Goal: find the strain along [110] under uniaxial stress at which Si (diamond) has a phonon-limited electron mobility at 300 K of 1885.3 cm²/(V s), give or take 30.0 cm²/(V s). Method: r2SCAN in VASP. The mobility also draws on other calculations: HSE06 bands from VASP, and GGA electron–phonon couplings from Quantum ESPRESSO. The runs are limited to the following settings: -2.4, -1.2, 0, +1.2 and +2.4 %.

Run 1 at 0 % comes out at 1606.3 cm²/(V s). The value is below the target, but one run says nothing about the slope. A second run at −2.4 % gives 1879.0 cm²/(V s). That is within the tolerance, so the search stops here.